Crystals of space group I-42d screened for a given band gap

We searched 8 crystals of space group I-42d for one with a band gap of 3.0 eV, within 0.1 eV, calculating the band gap of each candidate in turn with PBE0 in the unnamed plane-wave code.

The volume per atom of each candidate was already known from earlier calculations and is listed below.

| candidate | volume per atom (Å³) |
|---|---|
| GaCuSe2 | 22.117 |
| InCuSe2 | 24.816 |
| ZnGeAs2 | 22.713 |
| CdGeP2 | 22.433 |
| ZnPbP2 | 23.890 |
| AlCuSe2 | 21.903 |
| CuBSe2 | 16.956 |
| ZnGeSb2 | 28.556 |

Earlier results for crystals of space group I-42d showed that those with a larger volume per atom mostly had a smaller band gap, and this guided the choice of candidates.

The calculation for the first candidate, ZnGeAs2, gave 1.6 eV. With the result too low, we chose CuBSe2, whose volume per atom of 16.956 Å³ was smaller. Its calculation gave 3.1 eV. That result matched 3.0 eV within the tolerance, so the search stopped after two runs.